Using PET-OMAD-S+D3(BJ) in UPET 0.3.1, I calculate the surface energy of 9 films that contain aluminium one at a time until one gives 2.3 J/m² within 0.1 J/m².

Earlier calculations provide the mean nearest-neighbour distance for each candidate, as follows.

```
candidate	crystal structure	film	mean nearest-neighbour distance (Å)
AlGeP(11-20)	P3m1	7.8 Å	2.3473
Al2PN(11-20)	P3m1	6.9 Å	1.9610
Al2InP3(11-20)	P3m1	5.9 Å	2.3598
Al3Ga2As3P2(11-20)	R3m	7.9 Å	2.3748
AlBN2(010)	Pmc2_1	10.0 Å	1.6493
Al4C3(11-20)	R-3m	6.7 Å	1.9432
AlInP2(100)	Pmn2_1	8.0 Å	2.3731
Al3In2As4P(010)	Imm2	8.2 Å	2.4507
ScAlN2(110)	P4/mmm	8.5 Å	2.0559
```

My choice was guided by earlier results for films that contain aluminium. In these, a larger mean nearest-neighbour distance mostly comes with a lower surface energy.

My first calculation is for AlBN2(010) and gives 3.2 J/m². To bring the value down, I pick Al2PN(11-20), with a larger mean nearest-neighbour distance (1.9610 Å), and get 0.8 J/m². The last result falls short, so I turn to Al4C3(11-20), whose mean nearest-neighbour distance of 1.9432 Å is smaller. This gives 2.4 J/m². After three runs, Al4C3(11-20) reaches the target with 2.4 J/m².